This section follows a search for the pressure that brings the mean nearest-neighbour distance of In2TeS (Ima2) to 2.791 Å, with a tolerance of 0.002 Å, based on r2SCAN runs in VASP. Runs are available at 0, 1, 2, 3 and 4 GPa and at no other settings, which means the setting in question can only be one of these.

The search begins at 0 GPa, where the result is 2.811 Å. It is known that pressure usually brings the atoms closer together. With the current value too high, this pointed the search toward 2 GPa, and the run there gave 2.792 Å. That is close enough to 2.791 Å to fall within the tolerance, and no further runs were needed.